**Locating the biaxial strain in the (001) plane that gives ZnSe (zinc blende) a chosen volume per atom**

Target: a volume per atom of 22.14 Å³ for ZnSe (zinc blende), within 0.07 Å³. The setting varied is biaxial strain in the (001) plane, and each run uses Stillinger-Weber in LAMMPS. Calculations are restricted to -3, -1.5, 0, +1.5 and +3 %, with no values in between.

First run: 22.77 Å³ at 0 %. So far the value is too high. It is known that stretching a crystal usually gives it more volume. Accordingly, -1.5 % is tried next and gives 22.44 Å³. By a linear estimate the target lies at about -2.9 %. The nearest setting is -3 %, and it returns 22.12 Å³. This is within the tolerance, so the search ends.